I searched for the share of Pd replaced by Pt at which the mean nearest-neighbour distance of PdSe (P4_2/m) comes to 2.4640 Å, with a tolerance of 0.0010 Å, running PET-OMat-S in UPET. The only settings I can do runs at are 0, 37.5, 62.5, 87.5 and 100 %.

I started at 37.5 % and got 2.4616 Å.
That falls short of the target. With only one run the direction is unknown, so I checked 0 %, which gives 2.4678 Å.
The target of 2.4640 Å lies between the results for 0 % and 37.5 %, which are neighbouring settings, but neither result is within the tolerance. The closer one is 37.5 %, with 2.4616 Å. A straight line between the two results reaches the target at about 23 %.